Using MACE-MPA-0 in MACE 0.3.16, we look for the strain along [0001] under uniaxial stress at which Si3Ge3N8 (R3) reaches a density of 4.54 g/cm³, allowing 0.01 g/cm³ either way. The available settings are 0, +1.5, +3 and +4.5 %, and no others can be run.

The first run, at 0 %, gives 4.58 g/cm³. The value so far is too high. Since stretching a crystal usually lowers its density, the next setting to try is +3 %, and it gives 4.50 g/cm³. From a straight line through the last two points, the target should be at roughly +1.5 %. At +1.5 %, the nearest setting, we get 4.54 g/cm³. With that, the result is inside the tolerance and no further runs are needed.